## Finding a crystal with a given formation energy among crystals that contain mercury

Below, 12 crystals that contain mercury are examined one at a time until one has a formation energy within 0.04 eV/atom of -0.41 eV/atom. Each formation energy is calculated with r2SCAN in VASP 6.6.1. Earlier calculations give the mean nearest-neighbour distance for every candidate, as shown in the following table.

```
candidate       structure  mean nearest-neighbour distance (Å)
Ag2HgSiSe3O            Cm                                2.166
Hg4TeSe3             Cmmm                                2.893
MgHg3Te4               Pm                                2.822
Ag2HgSiTe3Se           Cm                                2.529
HgSnS2              P-4m2                                2.640
Mg2ZnCd2Hg3Te8         Cm                                2.768
Ga3InHg2Se8            C2                                2.472
ZnHg2PbS4             R3m                                2.520
Zn7Hg2Te6S3            Cm                                2.515
Hg4TeSeS2            Amm2                                2.630
Mg6CdHgF16           C2/m                                1.997
Li2HgI4               I-4                                2.777
```

We rely on a trend seen in earlier results for crystals that contain mercury. Those with a larger mean nearest-neighbour distance mostly have a higher formation energy.

First we calculate HgSnS2, which gives -0.12 eV/atom. The value is too high, which points to a smaller mean nearest-neighbour distance. The next choice, Ag2HgSiTe3Se at 2.529 Å, yields -0.18 eV/atom. A straight line through the last two results puts the target at a mean nearest-neighbour distance of about 2.103 Å. Of the remaining candidates, Ag2HgSiSe3O comes nearest (2.166 Å), and it gives -0.54 eV/atom. Too low. Moving to a larger mean nearest-neighbour distance, the search takes Ga3InHg2Se8, at 2.472 Å, which returns -0.59 eV/atom. With Ga3InHg2Se8 the value moved the wrong way, despite its mean nearest-neighbour distance. Other factors matter too, and the search goes on. Since the value falls short of the target, ZnHg2PbS4 was taken next because of its larger mean nearest-neighbour distance of 2.520 Å. The result is -0.40 eV/atom. This is the crystal we were looking for, and the search ends here.